The task is to find, among 12 aluminium-doped crystals that contain nitrogen, the one with a change in volume per atom of 1.371 % within 0.200 %. Calculations with PBE in VASP treat the candidates one by one.

The table below lists the distance to the site's neighbours for each candidate, taken from earlier calculations.

| candidate | crystal structure | defect | mean distance to neighbours (Å) |
|---|---|---|---|
| CdGeN2 | R3m | Al-doped, cell of 28 atoms | 1.92 |
| VN | NiAs type | Al-doped, cell of 36 atoms | 2.04 |
| Sc5In3N8 | Cm | Al-doped, cell of 32 atoms | 2.18 |
| GaIn3N4 | P3m1 | Al-doped, cell of 32 atoms | 2.00 |
| SiGeSnN4 | Imma | Al-doped, cell of 28 atoms | 2.02 |
| ScInN2 | R-3m | Al-doped, cell of 28 atoms | 2.16 |
| YSc5N6 | P-3m1 | Al-doped, cell of 36 atoms | 2.20 |
| ZnSiN2 | Pna2_1 | Al-doped, cell of 32 atoms | 1.87 |
| Si3N4 | P6_3/m | Al-doped, cell of 28 atoms | 1.84 |
| Ge2SiN4 | P2_1/m | Al-doped, cell of 28 atoms | 1.86 |
| Si2N2O | Cmc2_1 | Al-doped, cell of 30 atoms | 1.82 |
| Sc2InN3 | P-3m1 | Al-doped, cell of 36 atoms | 2.16 |

For aluminium-doped crystals that contain nitrogen, earlier results link a larger distance to the site's neighbours to a smaller change in volume per atom in most cases. The choice of the next candidate follows this trend. The first candidate is Al-doped CdGeN2. Its change in volume per atom is -2.386 %. Too low. A candidate with a smaller distance to the site's neighbours follows, namely Al-doped Si3N4 at 1.84 Å, and yields 1.655 %. By a linear estimate, the target corresponds to a distance to the site's neighbours of about 1.85 Å. Of the candidates left, Al-doped Ge2SiN4 with 1.86 Å comes closest and returns 1.744 %. The result for Al-doped Ge2SiN4 moves away from the target, against the rule of thumb, so the distance to the site's neighbours does not settle the matter alone. Since the value lies above the target, the search picks Al-doped ZnSiN2, whose distance to the site's neighbours of 1.87 Å is larger. It gives 1.261 %. The search ends here, after four runs, with this crystal as the answer.